## Candidates for a given ionisation energy from films with (100) faces

We look for a crystal among 16 films with (100) faces whose ionisation energy is 6.0 eV, to within 0.2 eV. Each candidate is calculated in turn, using WC in SIESTA.

The table below gives the mean nearest-neighbour distance of each candidate, taken from earlier calculations.

```
candidate,crystal structure,film,mean nearest-neighbour distance (Å)
LiAgF2(100),Pmn2_1,9.4 Å,1.96
LaVO4(100),I4_1/amd,11.3 Å,1.83
ScAlInN3(100),–,"10 Å, Sc at the surface",1.97
Cs4PF(100),Pmn2_1,5.7 Å,2.84
TiO2(100),rutile,11.6 Å,1.88
LiAg2Br3(100),Cmmm,8.4 Å,2.77
Mg5ZnO6(100),–,"13 Å, Mg at the surface",2.11
NaZnSb(100),P4/nmm,11.0 Å,2.83
Mg3ZnCd2O6(100),–,"13 Å, Cd at the surface",2.11
GaIn2P3(100),I-4m2,6.1 Å,2.47
HfTiO4(100),I-4m2,5.9 Å,1.89
Y2Si3N4O3(100),P-42_1m,7.6 Å,1.74
GeSnO4(100),Cmmm,6.5 Å,1.92
AlInSbN3(100),–,"10 Å, Sb at the surface",1.98
AlIn2N3(100),–,"10 Å, In at the surface",1.98
LiCuO2(100),C2/m,7.5 Å,1.90
```

Earlier results indicate a rule for films with (100) faces. Those with a larger mean nearest-neighbour distance mostly show a lower ionisation energy. The search relies on this rule. We start with HfTiO4(100). The calculation gives 6.5 eV. Too high, so we move to a larger mean nearest-neighbour distance. The candidate is AlInSbN3(100), at 1.98 Å. The calculation yields 4.9 eV. A straight line through the last two results puts the target at a mean nearest-neighbour distance of about 1.92 Å. Of the crystals left, GeSnO4(100) comes nearest with 1.92 Å, and it gives 8.0 eV. The result exceeds the target. So we choose ScAlInN3(100), whose mean nearest-neighbour distance is larger at 1.97 Å. Its result is 3.1 eV. Too low, so we move to a smaller mean nearest-neighbour distance. The candidate is LiAgF2(100), at 1.96 Å. The calculation yields 5.9 eV. This matches the target of 6.0 eV within the tolerance. It is the crystal that was sought.